Finding the strain along [11-20] under uniaxial stress that sets the mean nearest-neighbour distance of Pt3TeSe5 (P31m)

Calculations with rev-vdW-DF2 in VASP are used to locate the strain along [11-20] under uniaxial stress at which the mean nearest-neighbour distance of Pt3TeSe5 (P31m) equals 2.5420 Å to within 0.0010 Å. Runs are available only at -3, -1.5, 0, +1.5 and +3 %.

At 0 %, the starting point, the result is 2.5617 Å.

The current value is too high, and stretching a crystal usually moves its atoms apart. This points to -1.5 % as the next setting. It gives 2.5518 Å.

A linear estimate from the last two runs puts the target near -3.0 %. The closest setting available is -3 %, and it yields 2.5423 Å.

The value falls inside the tolerance, and the search ends here.